I used PET-OMat-S in UPET to find which of 16 crystals of space group C2/m reaches a transverse speed of sound of 3.67 km/s. The tolerance was 0.10 km/s, and each run covered one candidate.

I looked up the volume per atom for each candidate in earlier calculations. The table below lists them.

```
candidate,volume per atom (Å³)
Na2CoPbO4,12.5
YScN2,13.2
K2BiSbTe4,37.3
NiCuAg2Au4Sn4,19.8
MnGeS2,18.6
MnFe2Co2,11.5
FeCo4,11.0
Ta5VC6,10.9
Ru2PbAs2H2O10,12.2
Ru3OsSb8,21.9
Zr7HfC8,13.0
MnPtS2,18.1
MnCrB8,7.3
TiTaAl6,15.9
AlGaSe3,23.1
SiGe,22.0
```

The choice was guided by earlier results for crystals of space group C2/m. In those, a larger volume per atom mostly came with a lower transverse speed of sound.

The first candidate is MnFe2Co2. Its transverse speed of sound comes out as 3.19 km/s. Too low, so I picked Ta5VC6, whose volume per atom is smaller at 10.9 Å³. Its result is 3.62 km/s. This is the one. The search among the crystals stops here.